Screening films with (11-20) faces for a target surface energy

Out of 10 films with (11-20) faces, the goal is one with a surface energy of 1.111 J/m², within 0.050 J/m². Candidates are calculated one after another with MACE-MPA-0+D3(BJ) in MACE 0.3.16.

Earlier calculations give the following mean nearest-neighbour distances for the candidates:

| candidate | crystal structure | film | mean nearest-neighbour distance (Å) |
|---|---|---|---|
| GaInS3(11-20) | R3c | 12.7 Å | 2.31 |
| InCuO2(11-20) | R-3m | 10.1 Å | 1.92 |
| LaLuO3(11-20) | P3m1 | 5.6 Å | 2.17 |
| Al2SbAs(11-20) | P3m1 | 6.3 Å | 2.48 |
| LaGaO3(11-20) | R-3c | 11.1 Å | 2.04 |
| Al2Ga3As5(11-20) | R3m | 4.1 Å | 2.43 |
| MgTe(11-20) | wurtzite | 20.5 Å | 2.76 |
| YScInN3(11-20) | P3m1 | 6.6 Å | 2.15 |
| MgO(11-20) | wurtzite | 5.0 Å | 1.94 |
| MgZnCdO3(11-20) | P3m1 | 10.1 Å | 1.98 |

What helps in picking candidates is that, for films with (11-20) faces, earlier results mostly pair a larger mean nearest-neighbour distance with a lower surface energy.

I started with GaInS3(11-20), which gives 0.423 J/m².

Too low. A smaller mean nearest-neighbour distance should help, so MgZnCdO3(11-20) is next, with a mean nearest-neighbour distance of 1.98 Å, and it gives 1.139 J/m².

So this crystal is the one, found after two runs.